### Transverse speed of sound as a selection criterion for crystals of space group F-43m

The 11 crystals of space group F-43m considered here are calculated one at a time with SevenNet-0 in SevenNet 0.13.0, until one gives a transverse speed of sound of 1.718 km/s within 0.100 km/s. Values of the volume per atom from earlier calculations are given for each candidate in the table below.

| candidate | volume per atom (Å³) |
|---|---|
| Be4CdCu | 10.476 |
| MgSc4ZnO8 | 12.262 |
| TaNbMo4 | 17.358 |
| TiNbCo4 | 12.525 |
| NbMnAlCo | 13.389 |
| Sc2ZnN2F2 | 13.829 |
| TiAlCoRu | 13.417 |
| BeFeCoSi | 9.726 |
| TaMnAlRu | 14.206 |
| KNaNbSbO6 | 12.954 |
| HfVMnOs | 14.933 |

Within crystals of space group F-43m, earlier work shows that a lower transverse speed of sound is mostly found together with a larger volume per atom, and candidates are chosen accordingly.

HfVMnOs is taken first. Its transverse speed of sound is 1.299 km/s. With the result below the target, Sc2ZnN2F2 follows, having a volume per atom of 13.829 Å³, which is smaller. Its result is 2.623 km/s. From the last two results, a linear estimate suggests a volume per atom of about 14.584 Å³. The remaining candidate nearest to this is TaMnAlRu (14.206 Å³), giving 2.314 km/s. The volume per atom of the wanted crystal should lie between 14.206 Å³ and 14.933 Å³, on the evidence of the results so far and the rule behind the search. No untried candidate is to be found there, so the search stopped after three runs. The nearest result was 1.299 km/s, for HfVMnOs.